# Screening crystals that contain cadmium by band gap

We searched 12 crystals that contain cadmium for a band gap of 6.223 eV within 0.100 eV, running HSE06 in VASP on one candidate at a time. Structural relaxation had been done separately, with PBE. For guidance, the mean atomic mass was already available for every candidate, as listed.

```
candidate     structure  mean atomic mass (u)
Cd6TeSe2S3         P3m1                    88
MgZnCd2Te4           Cm                   103
La2CdTe4          I-42d                   129
CdPbS2             P3m1                    96
Cs2CdFeGe6N6      Fm-3m                    60
Cd5Te3Se2            Cm                   110
VCdAgO4            Pnma                    48
CaCdF4           P4/mmm                    38
ZnCdHg2Te4        I-42m                   136
ZnCdSnO4         Pmc2_1                    51
MgCdTeS            P3m1                    74
CdSnTeS             R3m                    98
```

We relied on a trend seen earlier for crystals that contain cadmium, where those with a higher mean atomic mass mostly had a smaller band gap. We started with MgCdTeS, which gave 1.547 eV. The result was below the target, so VCdAgO4 came next, at a lower mean atomic mass of 48 u. It gave 3.447 eV. The value fell short of the target, so we moved to a lower mean atomic mass and took CaCdF4 (38 u), which gave 6.165 eV. That matched the target of 6.223 eV, so the search stopped after three runs.